This search fixes the strain along [0001] under uniaxial stress for which Ga3InO6 (R3) reaches a minimum direct gap of 3.726 eV, give or take 0.010 eV. Calculations: GLLB-SC, GPAW. The structures come from an earlier relaxation with PBE, a different method from the one used here. The setup allows runs at -1.2, 0, +1.2 and +2.4 % and at no other settings.

The run at 0 % gives 3.911 eV. That is too high, and one run does not show which way to go. A second run at −1.2 % gives 3.981 eV. We fit a straight line to the last two runs, which hits the target near +3.2 %. The run at +2.4 %, closest to that, gives 3.724 eV. This meets the target of 3.726 eV, so no further runs are needed.